For Pd4SiGe3 (I4mm), we searched for the strain along [100] under uniaxial stress yielding a mean nearest-neighbour distance of 2.5440 Å within 0.0009 Å, with each run calculated at the WC level in SIESTA. Runs can be carried out only at -2.4, -1.6, -0.8 and 0 %, with no intermediate settings.

At 0 %, the initial run returns 2.5532 Å. It is known that stretching a crystal usually moves its atoms apart. As the value reached so far is too high, the search moves to the side this points to, where -1.6 % gives 2.5442 Å. With this result inside the tolerance, the search stops, having taken two runs in total.